This part of the report searches for the share of Ta replaced by Hf that gives Ta6In5 (P6_3/mmc) a maximum zone-centre vibration frequency of 164 cm⁻¹, within 3 cm⁻¹, based on calculations with SevenNet-0 in SevenNet. Only the settings 0, 25, 66.7, 75 and 100 % were available for the runs.

At 75 %, the first calculation gives 185 cm⁻¹. As the value so far is too high and one run gives no direction, a second calculation at 100 % was carried out, with the result 162 cm⁻¹.

That is within the tolerance, so this run concluded the search. By interpolating between the runs, exactly 164 cm⁻¹ would correspond to a setting of about 97.83 %.